Goal: find the share of Sc replaced by Ga at which the static permittivity of Sc2O3 (R-3c) reaches 19.45, within 0.30. Calculated with PBEsol in VASP 6.6.1. Settings are limited to 0, 25, 50, 75 and 100 %. Other values cannot be run.

Started at 0 %. Result: 20.39. Too high at the first run, which sat at the edge of the settings. So we can only go one way. The next run uses 25 %. Result: 19.39. Close enough to 19.45. Search done after two runs.